For Si3C (P-4m2), the aim is a volume per atom of 15.4 Å³, within 0.1 Å³. The question is what biaxial strain in the (001) plane gets there, and r2SCAN calculations in VASP 6.6.1 answer it. Runs are possible at 0, +1.2, +2.4 and +3.6 %, and at no other settings.

The first run, at 0 %, gives 14.7 Å³.

It is well established that stretching a crystal usually gives it more volume. Given that the current value is too low, +2.4 % is the natural next choice, and it yields 15.2 Å³.

The last two points, joined by a straight line, suggest about +3.4 %. Taking the nearest setting, +3.6 %, the result is 15.4 Å³.

That is within the tolerance, so the search ends after three runs.